The question is which of 9 crystals with the rock-salt structure reaches a volume per atom of 23.2 Å³, within 0.6 Å³. I compute the candidates one by one with PBEsol+D4 in VASP 6.6.1. Below, the candidates are listed with their known mean atomic mass.

```
candidate,mean atomic mass (u)
ZrB,51.02
EuS,92.01
MgS,28.18
HfB,94.65
SnTe,123.16
PbS,119.63
SnSe,98.84
AlN,20.49
TiC,29.94
```

Earlier results for crystals with the rock-salt structure show that those with a higher mean atomic mass mostly have a larger volume per atom. I used this to choose among the candidates. Starting with ZrB, I obtain a volume per atom of 14.2 Å³. Since the value is below the target, I choose SnSe, whose mean atomic mass is higher at 98.84 u. Its result is 25.7 Å³. From a straight line through the last two points, the target should lie at a mean atomic mass of about 88.44 u. Among the remaining crystals, EuS at 92.01 u is closest. It gives 22.9 Å³. With this result, the search is complete. This is the crystal I was after.